Sought here is the strain along [010] under uniaxial stress at which NiPtGe2 (Pmc2_1) attains a volume per atom of 14.65 Å³, within 0.01 Å³, as calculated with PBEsol in GPAW. Calculations can only be run at -2.4, -1.2, 0, +1.2 and +2.4 %.

A first run at +2.4 % results in 14.77 Å³.

It is known that stretching a crystal usually gives it more volume. As the current value is too high, the next setting is 0 %, and it gives 14.65 Å³. That is close enough to 14.65 Å³, so the search stops after two runs.